This entry determines, by calculations with PBEsol in the unnamed plane-wave code, the pressure that brings the band gap of NaCl (rock salt) to 4.65 eV within 0.07 eV. Runs can be performed only at -2, -1, 0, 0.3, 0.7, 1.5, 3, 5, 7.5 and 10 GPa.

A first run at 10 GPa gives 6.03 eV. At the extreme setting used first, the value was too high. This leaves only the settings on one side to be tried. The run at 5 GPa gives 5.60 eV. The change was in the right direction but too small, and 3 GPa, further along, is tried next, giving 5.39 eV. A straight line through the last two runs reaches the target at about −4.05 GPa. The nearest available setting, −2 GPa, gives 4.67 eV. The result meets the target within the tolerance, and the search stops here, after four runs.